The task is to find the biaxial strain in the (10-10) plane at which AlN (wurtzite) has a c-axis lattice thermal conductivity at 300 K of 360.78 W/(m K), within 3.00 W/(m K). I use PET-OMat-S+D3(BJ) in UPET for the calculations. You can choose among -3.6, -2.4, -1.2 and 0 %, since these are the settings at which runs can be done.

Starting at 0 %, I obtain 293.24 W/(m K). Because the first setting was already the last one available in its direction, a value that is too low leaves me with one side to search. I pick −1.2 % and obtain 326.07 W/(m K). The linear estimate from the last two runs is about −2.5 %. I use −2.4 %, the nearest available setting, which gives 348.21 W/(m K). By a straight line through the two most recent points, the target lies at about −3.1 %. At −3.6 %, the closest setting I can use, I get 361.35 W/(m K). The result lies within the tolerance, so I am done after four runs.